## Setting the density of Zn2SeS (P3m1) by biaxial strain in the (0001) plane

We want the biaxial strain in the (0001) plane at which Zn2SeS (P3m1) has a density of 4.535 g/cm³, give or take 0.009 g/cm³. I used rVV10 in Quantum ESPRESSO to find it. I can only run it at 0, +1, +2 and +3 %.

The first run, at 0 %, gives 4.600 g/cm³. The current value is too high. The relevant fact here is that stretching a crystal usually lowers its density. Following it, the next setting is +1 %. That run gives 4.536 g/cm³. That result meets the target within the tolerance. No further runs are needed.